Goal: among 11 crystals with the spinel structure that contain oxygen, find one with a formation energy of −2.265 eV/atom (tolerance 0.050 eV/atom). Each candidate is calculated separately in GPAW 26.7.0 at the PBE level.

Known mean nearest-neighbour distance values for the candidates, from earlier calculations:

| candidate | mean nearest-neighbour distance (Å) |
|---|---|
| ZnIn2O4 | 2.096 |
| MgAl2O4 | 1.946 |
| Zn2PbO4 | 2.116 |
| TiFe2O4 | 1.932 |
| ZrFe2O4 | 2.026 |
| Mg2PbO4 | 2.100 |
| Mg2SnO4 | 2.021 |
| ZnAl2O4 | 1.943 |
| HfZn2O4 | 2.030 |
| CaRh2O4 | 2.109 |
| HfFe2O4 | 2.027 |

Choice of candidate uses a trend from earlier results: among crystals with the spinel structure that contain oxygen, those with a larger mean nearest-neighbour distance mostly have a higher formation energy.

For Zn2PbO4, taken first, the formation energy is −1.110 eV/atom. To bring the value down, MgAl2O4 is chosen (mean nearest-neighbour distance 1.946 Å, smaller). Result: −2.932 eV/atom. On a linear estimate, the required mean nearest-neighbour distance is about 2.008 Å. The nearest remaining crystal, Mg2SnO4 with 2.021 Å, gives −2.234 eV/atom. It meets the target of −2.265 eV/atom. This is the crystal sought.